### Finding a desired formation energy among crystals of three elements

Target: a formation energy of -0.896 eV/atom, within 0.050 eV/atom. Candidates: 13 crystals of three elements. Method: LDA in SIESTA, one candidate per run.

Earlier calculations give the volume per atom of each candidate:

```
candidate         volume per atom (Å³)
Ta3WS8 (Imm2)                     17.3
TaMoSe4 (Cm)                      20.0
Zn4Te3Se (Amm2)                   25.5
Co3NiSi8 (Pmmm)                   12.4
ZrTaC2 (C2/m)                     11.6
AlIn3O6 (R3)                      11.3
GaSbAs2 (P3m1)                    27.4
AlInAs2 (P4/mmm)                  20.5
TaCu3S4 (P-43m)                   19.4
NaLi2Sb (P6_3mc)                  21.6
TaNbGe2 (P4/mmm)                  17.4
Zn3Pt3Si2 (Pmmm)                  13.5
In6SbAs5 (P3m1)                   28.7
```

The choice follows a trend from earlier results for crystals of three elements: where the volume per atom is larger, the formation energy is mostly higher.

A first calculation, for AlIn3O6, gives -2.272 eV/atom. Since the value is too low, we try Zn4Te3Se. Its volume per atom of 25.5 Å³ is larger. The result is -0.308 eV/atom. A straight line through the last two results puts the target at a volume per atom of about 21.2 Å³. Of the remaining candidates, NaLi2Sb comes nearest, at 21.6 Å³. It gives -0.592 eV/atom. A straight line gives about 17.4 Å³ for the volume per atom. Among the remaining crystals, TaNbGe2 (17.4 Å³) is nearest. The result is -0.037 eV/atom. The value for TaNbGe2 moved away from the target. Thus volume per atom is not the only factor. We go on. Since the value is too high, we try Co3NiSi8. Its volume per atom of 12.4 Å³ is smaller. The result is -0.592 eV/atom. Too high, so a crystal with a smaller volume per atom is tried: ZrTaC2, at 11.6 Å³, which gives -0.886 eV/atom. It meets the target within the tolerance. The search ends after six runs.